Looking through crystals that contain gallium for the right Young's modulus

The question was which of these 11 crystals that contain gallium reaches a Young's modulus of 75 GPa, give or take 1 GPa. I worked through them one by one with GFN1-xTB in tblite.

Here is the volume per atom for each candidate, taken from earlier calculations:

\begin{tabular}{lrr}
\hline
candidate & structure & volume per atom (Å³) \\
\hline
Ga2InP3 & P6\_3mc & 23.469 \\
Al4Ga2As5P & P3m1 & 22.276 \\
Al6GaBP8 & P1 & 20.323 \\
Ga3InSbP3 & R3m & 24.424 \\
AlGaInP3 & Cm & 23.072 \\
ZnGa4CdO8 & C2/m & 11.490 \\
ScGa4InN6 & Cm & 12.603 \\
Ga2In5As3P4 & R3m & 25.504 \\
GaAl3As4 & P3m1 & 22.229 \\
AlGa3InP5 & R3m & 22.795 \\
AlGa2AsP2 & I-4m2 & 22.451 \\
\hline
\end{tabular}

For crystals that contain gallium, previous results suggest that a larger volume per atom tends to mean a lower Young's modulus, and I picked candidates accordingly.

1. The first candidate was AlGa2AsP2. Its Young's modulus is 90 GPa.
2. Too high. Next I took Ga2In5As3P4, whose volume per atom is larger (25.504 Å³), and got 56 GPa.
3. The last two points, on a straight line, suggest a volume per atom of about 23.798 Å³. Among those left, Ga2InP3 is nearest with 23.469 Å³. It came out at 90 GPa.
4. Joining the last two results with a straight line, I expected the target at a volume per atom of roughly 24.367 Å³. So I took Ga3InSbP3 (24.424 Å³) and got 75 GPa.

So this one fits, and I did not need to look further.